**Screening crystals that contain aluminium for a target formation energy**

Among 10 crystals that contain aluminium, we seek one with a formation energy of -2.483 eV/atom ± 0.090 eV/atom, computing candidates in turn with MACE-MPA-0 using MACE 0.3.16. Earlier calculations give the mean nearest-neighbour distance of each candidate:

| candidate | structure | mean nearest-neighbour distance (Å) |
|---|---|---|
| Al3GaIn2As6 | Cm | 2.5042 |
| Al3Ga2AsP4 | Imm2 | 2.3896 |
| BaSrAl8 | Cmmm | 2.8378 |
| Al2HgS4 | I-4 | 2.3206 |
| La2AlGaO6 | C2/m | 2.0293 |
| AlGa3AsPN2 | Cm | 2.0924 |
| Sc3Al3Ga2N8 | Pm | 1.9460 |
| TiAl3Pt2 | P-3m1 | 2.6776 |
| TiAlGa2O6 | R3 | 1.9297 |
| ZnAlInO4 | R3m | 1.9710 |

For crystals that contain aluminium, earlier results link a larger mean nearest-neighbour distance mostly to a higher formation energy. This guides the selection.

1. First, Al2HgS4 is calculated: -0.829 eV/atom.
2. The result exceeds the target. Next is TiAlGa2O6, with a smaller mean nearest-neighbour distance of 1.9297 Å, which yields -2.499 eV/atom.

This crystal meets the target of -2.483 eV/atom, ending the search after two runs.